Calculations with PBEsol, performed with VASP, are used to establish at which strain along [11-20] under uniaxial stress the volume per atom of GaInSbAs (R3m) comes to 28.50 Å³ within 0.02 Å³. The settings open to calculation are restricted to -0.75, 0, +0.75 and +1.5 %.

A first calculation is made at 0 %, giving 28.40 Å³. Because the current result is too low and stretching a crystal usually gives it more volume, the search proceeds to +1.5 %. The value found there is 28.60 Å³. If the last two runs are joined by a straight line, the target is reached at about +0.75 %. The nearest setting that can be used is +0.75 %, where the value is 28.50 Å³. This is within the tolerance, and the search ends.